The target is a change in volume per atom of 1.22 %, within 0.10 %. The candidates are 13 cadmium-doped crystals. Each is calculated in turn with r2SCAN in the unnamed plane-wave code.

The distance to the site's neighbours of every candidate is known from earlier calculations. It is shown below.

| candidate | crystal structure | defect | mean distance to neighbours (Å) |
|---|---|---|---|
| Sc2GaInO6 | R3 | Cd-doped, cell of 40 atoms | 2.2284 |
| Cu2HgSiTe4 | I-42m | Cd-doped, cell of 32 atoms | 2.8159 |
| InAs | wurtzite | Cd-doped, cell of 36 atoms | 2.6364 |
| SrAl4O7 | C2/c | Cd-doped, cell of 48 atoms | 2.1480 |
| Sc6In2CN | Fm-3m | Cd-doped, cell of 40 atoms | 3.1663 |
| CuAu | P4/mmm | Cd-doped, cell of 32 atoms | 2.7764 |
| PbTiO3 | P4mm | Cd-doped, cell of 40 atoms | 2.2134 |
| Mg2InAgTe4 | I-42m | Cd-doped, cell of 40 atoms | 2.8268 |
| Ag6Au7 | R-3m | Cd-doped, cell of 52 atoms | 3.2430 |
| Al5W | P6_322 | Cd-doped, cell of 36 atoms | 2.8182 |
| AlGa2In2As5 | R3m | Cd-doped, cell of 40 atoms | 2.6145 |
| Sc2GaN3 | Cmc2_1 | Cd-doped, cell of 36 atoms | 2.3280 |
| Li2S | antifluorite | Cd-doped, cell of 48 atoms | 2.7157 |

The choice rests on earlier results for cadmium-doped crystals. There, a larger distance to the site's neighbours mostly comes with a smaller change in volume per atom.

First candidate: Cd-doped CuAu, with a change in volume per atom of 0.41 %. Too low. The next candidate needs a smaller distance to the site's neighbours. We take Cd-doped AlGa2In2As5, at 2.6145 Å. The result is 0.84 %. The result lies below the target. So we move to a smaller distance to the site's neighbours. Cd-doped Sc2GaN3, with 2.3280 Å, gives 1.17 %. This matches the target of 1.22 %. The crystal sought is found after three runs.